# Dependence of the electron affinity of ZrHfSe4 (single layer) on share of Se replaced by S

This section determines, by PBE calculations in CP2K, the share of Se replaced by S for which the electron affinity of ZrHfSe4 (single layer) is 5.483 eV, within 0.006 eV. The admissible settings for a run are limited to 0, 37.5, 62.5, 75 and 100 %.

At 62.5 %, the first run yields 5.388 eV. Since the value is too low and its dependence on the setting is not yet known, a further run is made at 0 %. It gives 5.225 eV. The straight line through the two most recent points crosses the target at about 99 %. A run at 100 %, the nearest available setting, gives 5.499 eV. The results at 62.5 % and 100 % bracket the target. The intermediate setting 75 % gives 5.470 eV. No setting was found. The results for 75 % and 100 % enclose the target of 5.483 eV without either lying within the tolerance. A straight line between them meets the target at about 86 %. Of the two, 75 % gives the nearer value, 5.470 eV.

All calculations described above are summarized below in chronological order.

```
share replaced (%)	electron affinity (eV)
62.5	5.388
0	5.225
100	5.499
75	5.470
```